### A target formation energy among crystals that contain hafnium

Task: among 12 crystals that contain hafnium, find one whose formation energy is -2.738 eV/atom, within 0.100 eV/atom. Candidates are computed one after another. We use WC in SIESTA 5.4.2.

From earlier calculations we have the following mean nearest-neighbour distances.

<table>
<tr><th>candidate</th><th>structure</th><th>mean nearest-neighbour distance (Å)</th></tr>
<tr><td>HfTiCN</td><td>P3m1</td><td>2.195</td></tr>
<tr><td>HfRuTe</td><td>half-Heusler</td><td>2.712</td></tr>
<tr><td>HfZn2GeO6</td><td>R3</td><td>1.952</td></tr>
<tr><td>ZrHfTi4N6</td><td>Cm</td><td>2.107</td></tr>
<tr><td>ZrHfTi2Si4</td><td>Pmmm</td><td>2.633</td></tr>
<tr><td>HfWO5</td><td>Pmn2_1</td><td>1.895</td></tr>
<tr><td>Zr2HfN3</td><td>P2_1/m</td><td>2.249</td></tr>
<tr><td>HfNb2MoN4</td><td>P2/m</td><td>2.213</td></tr>
<tr><td>HfNb7N8</td><td>Cmmm</td><td>2.186</td></tr>
<tr><td>HfWO4</td><td>Pmmm</td><td>2.024</td></tr>
<tr><td>Zr2HfTiO8</td><td>C222</td><td>2.008</td></tr>
<tr><td>Hf2TiSnO8</td><td>I-42m</td><td>1.981</td></tr>
</table>

Among crystals that contain hafnium, a larger mean nearest-neighbour distance mostly goes with a higher formation energy. Earlier results show this. We use it to pick the next candidate.

1. Zr2HfTiO8 is calculated first. Its formation energy is -3.478 eV/atom.
2. The value falls short of the target. We pick a larger mean nearest-neighbour distance. HfNb2MoN4 has 2.213 Å and yields -1.342 eV/atom.
3. A linear estimate asks for a mean nearest-neighbour distance of about 2.079 Å. Of the remaining crystals, ZrHfTi4N6 is nearest, with 2.107 Å. This gives -2.133 eV/atom.
4. A straight line through the last two results puts the target at a mean nearest-neighbour distance of about 2.026 Å. Among those left, HfWO4 comes nearest, at 2.024 Å. It gives -2.681 eV/atom.

This crystal fits. The search is complete after four runs.